## Target band gap for Si3SnO8 (P2/m) and the biaxial strain in the (001) plane that yields it

The band gap of Si3SnO8 (P2/m) depends on the biaxial strain in the (001) plane. Which biaxial strain in the (001) plane gives 3.092 eV, within 0.020 eV? PBEsol calculations in GPAW are used to find out. Runs are available only at -1.6, -0.8, 0, +0.8 and +1.6 %.

First run: 0 %, giving 3.003 eV. The value is below the target. With one run the direction is not known, so the second run is at -0.8 %. Result: 3.086 eV. That is close enough to 3.092 eV. Search done after two runs.